### Screening of crystals with the cubic perovskite structure by mean nearest-neighbour distance

Among 13 crystals with the cubic perovskite structure, the one with a mean nearest-neighbour distance of 3.06 Å, within 0.04 Å, was sought. The mean nearest-neighbour distance was calculated for one candidate at a time with PET-OMat-S in UPET 0.3.1. Known values of mean atomic mass for the candidates are given in the table.

| candidate | mean atomic mass (u) |
|---|---|
| RbBiO3 | 68.5 |
| SmNiO3 | 51.4 |
| SrCrO3 | 37.5 |
| ZrSnO3 | 51.6 |
| KVH3 | 18.6 |
| CsGeBr3 | 89.1 |
| CsPbBr3 | 116.0 |
| BaZrO3 | 55.3 |
| CsSnF3 | 61.7 |
| KZnF3 | 32.3 |
| YMnS3 | 48.0 |
| CuPbH3 | 54.8 |
| HfGeO3 | 59.8 |

Among crystals with the cubic perovskite structure, a higher mean atomic mass has been found in earlier results to go mostly with a larger mean nearest-neighbour distance, and the choice of candidates was guided accordingly.

First, KZnF3 was calculated, yielding a mean nearest-neighbour distance of 2.24 Å. As the value fell short of the target, RbBiO3, whose mean atomic mass is higher at 68.5 u, was calculated next and gave 2.35 Å. Too low a result led to the choice of a crystal with a higher mean atomic mass, namely CsPbBr3 (116.0 u), which yielded 3.25 Å. This result is too high, so a candidate with a lower mean atomic mass was taken next: CsGeBr3, with a mean atomic mass of 89.1 u. It gave 3.04 Å. The result matches the target of 3.06 Å, and the search among the crystals was ended.